# The mean nearest-neighbour distance as a criterion for choosing among crystals that contain barium

Among 15 crystals that contain barium, one with a mean nearest-neighbour distance of 2.73 Å, within 0.03 Å, is wanted. Calculations with LDA in the unnamed code treat one candidate at a time.

The candidates and their known mean atomic masses appear in the table.

```
candidate                  mean atomic mass (u)
BaSrTiSnO6 (F-43m)                           49
BaLaTi2O6 (Fm-3m)                            47
BaZrAl2O6 (R32)                              38
BaNbS3 (P6_3/mmc)                            65
BaNbO3 (cubic perovskite)                    56
Ba2Cl2O (Ibam)                               72
Ba2CuHgO4 (P4/mmm)                           75
Ba2Ge2Te3Se3 (Cm)                           104
BaTaNb2O6 (Amm2)                             60
BaVS3 (P6_3/mmc)                             57
BaSrRu2O6 (Imm2)                             52
Ba2YNbO6 (Fm-3m)                             55
BaSrHf2O6 (Cmmm)                             68
Ba4Se3S5 (P1)                                79
BaSnO3 (cubic perovskite)                    61
```

In earlier results for crystals that contain barium, the mean atomic mass and the mean nearest-neighbour distance mostly rise together, so a higher mean atomic mass points to a larger mean nearest-neighbour distance. This rule informs the choice.

We begin with BaLaTi2O6, which gives 2.11 Å.

Too low a result points to a crystal with a higher mean atomic mass. The choice is Ba2CuHgO4, with 75 u. It yields 2.11 Å.

The result falls short of the target. We therefore turn to Ba2Ge2Te3Se3, whose mean atomic mass of 104 u is higher. Its value is 2.74 Å.

The tolerance is satisfied. The search ends with this crystal.